We look for the pressure at which BaTiO3 (R3m) has a band gap of 4.200 eV, within 0.010 eV. The runs use GLLB-SC in GPAW. The structures used here are those relaxed with PBEsol. Only the following settings are available for calculation: 0, 2.5, 5 and 7.5 GPa.

The search begins at 0 GPa, where the value is 4.316 eV. The first run used a setting at one end of the range, and its value was too high. Only settings on one side remain, so the next run uses 5 GPa. It gives 4.093 eV. From the last two runs, a straight line puts the target near 2.6 GPa. Taking the closest setting, 2.5 GPa, gives 4.195 eV. The result lies within the tolerance, and the search stops here, after three runs.